Selecting a crystal by band gap among crystals that contain tellurium

PBE calculations in SIESTA are run one candidate at a time to find which of 12 crystals that contain tellurium has a band gap of 0.275 eV, within 0.060 eV.

Values of the volume per atom from earlier calculations are collected below for all candidates.

| candidate | structure | volume per atom (Å³) |
|---|---|---|
| Cd8Te6SeS | Cm | 33.5 |
| SnPbTe2 | R-3m | 34.6 |
| NiTe | NiAs type | 19.0 |
| Li6TeC | P-6m2 | 15.9 |
| CoTe | NiAs type | 18.0 |
| Cs2Y2Cd2Te5Se | Amm2 | 37.4 |
| InAgTeS | I2_12_12_1 | 30.3 |
| Zn6SnTe6Se | Cm | 29.2 |
| K2Te | antifluorite | 46.5 |
| NaLiTe2 | P6_3/mmc | 28.8 |
| Zn4Cd4TeSeS6 | Fmm2 | 24.9 |
| Mg4TeSeS2 | P2/m | 21.2 |

The choice is guided by earlier results for crystals that contain tellurium: those with a larger volume per atom mostly have a larger band gap. Starting with Cd8Te6SeS, the band gap comes out as 0.481 eV. Since the result is too high, InAgTeS is chosen for its smaller volume per atom (30.3 Å³). It gives 0.279 eV. With the target of 0.275 eV met within the tolerance, this crystal is the one that was looked for.